The search seeks, among 16 crystals that contain mercury, one with an effective electron mass of 0.11 mₑ to within 0.02 mₑ, calculating each candidate in turn with PBEsol in VASP 6.6.1.

For each candidate, the minimum direct gap from earlier calculations is as follows.

| candidate | structure | minimum direct gap (eV) |
|---|---|---|
| Cd5HgSeS5 | Cm | 0.6 |
| Mg2ZnHgTe4 | Cm | 0.9 |
| Cs2HgBr4 | P2_1 | 2.3 |
| HgPb3S4 | P3m1 | 0.9 |
| Zn5HgTe6 | P3m1 | 0.5 |
| Cd7HgS8 | Cm | 0.8 |
| Mg3HgTe3S | Pmm2 | 1.1 |
| Zn3HgSe4 | Pm | 0.4 |
| LiHgAs3O6 | R3 | 2.1 |
| Cu2HgI4 | I-42m | 0.6 |
| NaLiHgTe2 | P-4m2 | 0.3 |
| ZnAg2HgAs2S6 | P1 | 1.5 |
| ZnBeHgTe3 | P3m1 | 0.5 |
| Li2HgI4 | P-42m | 1.5 |
| Mg3HgSeS3 | P3m1 | 1.2 |
| Ba2CdHgS4 | Pmn2_1 | 1.4 |

The choice is guided by earlier results for crystals that contain mercury, in which the effective electron mass is mostly larger where the minimum direct gap is larger.

NaLiHgTe2 is taken first and gives 0.06 mₑ. To raise the result, Zn3HgSe4, with a larger minimum direct gap of 0.4 eV, is calculated next: 0.05 mₑ. The value for Zn3HgSe4 runs against the expected trend, and minimum direct gap alone does not determine the outcome. To raise the result, Cd5HgSeS5, with a larger minimum direct gap of 0.6 eV, is calculated next: 0.08 mₑ. The last two results, joined by a straight line, point to a minimum direct gap near 0.8 eV. Among those left, Cd7HgS8 at 0.8 eV is closest, and it gives 0.10 mₑ. It is thus the crystal sought, found after four runs.